The biaxial strain in the (0001) plane at which WMoN2 (P-3m1) reaches a target mean nearest-neighbour distance

The task: find the biaxial strain in the (0001) plane at which WMoN2 (P-3m1) has a mean nearest-neighbour distance of 2.2002 Å, to within 0.0010 Å. We compute with PET-OMat-S in UPET 0.3.1. Only -2, -1, 0, +1 and +2 % are available as settings for the runs.

We start at +1 % and obtain 2.1941 Å.

The current result is too low. We use the fact that stretching a crystal usually moves its atoms apart and choose +2 % as the next setting. This run gives 2.2005 Å.

With this run the target 2.2002 Å is met within the tolerance. The search is complete after two runs.